Log: screening crystals of space group Cm by band gap

Goal: among 9 crystals of space group Cm, one with a band gap of 1.0 eV, within 0.1 eV. I run WC in GPAW on the candidates one after the other. Before these runs, the structures were relaxed with PBE.

The mean atomic mass is already known for every candidate and is listed below.

| candidate | mean atomic mass (u) |
|---|---|
| Si4SnC5 | 29 |
| Ga8SbP7 | 56 |
| Al2GaSbAs2 | 66 |
| Al3InP4 | 40 |
| Ga2InSb3 | 103 |
| GePb3C6 | 77 |
| Al8SbP7 | 35 |
| In8SbP7 | 79 |
| GaIn2As3 | 87 |

Previous results for crystals of space group Cm link a higher mean atomic mass with a smaller band gap in most cases, and I choose the next candidate with that in mind. The first candidate is In8SbP7, and its band gap comes out as 0.0 eV. That falls short, so I went to a lower mean atomic mass with Al8SbP7 (35 u): 0.5 eV. Too low. I moved to Si4SnC5, whose mean atomic mass is lower (29 u), and got 1.0 eV. Good enough: this crystal meets the target, and it took three runs.